The question considered here is which of 11 crystals of space group C222 has a density of 2.8 g/cm³, within 0.2 g/cm³. The density is calculated for one candidate at a time with rSCAN in VASP.

The candidates, together with their known mean atomic mass, are as follows:

| candidate | mean atomic mass (u) |
|---|---|
| HfSi2O6 | 36.7 |
| WMo2Si6 | 60.5 |
| TiSi2O6 | 22.2 |
| Si2GeO6 | 25.0 |
| Ta2NbSi6 | 69.3 |
| Si2SnO6 | 30.1 |
| Ta2NbAl6 | 68.5 |
| Ta2NbGe6 | 99.0 |
| AuPdSn8 | 125.3 |
| HfTiV2O8 | 38.0 |
| Si2CO6 | 18.2 |

The choice follows a trend seen in earlier results for crystals of space group C222, in which a higher mean atomic mass mostly goes with a higher density.

For HfSi2O6, the first candidate, the calculation yields 3.6 g/cm³.

The value lies above the target. The search therefore turns to Si2GeO6, whose mean atomic mass of 25.0 u is lower, and obtains 2.8 g/cm³.

The search thus ends with this crystal, whose value matches the target of 2.8 g/cm³ within the tolerance.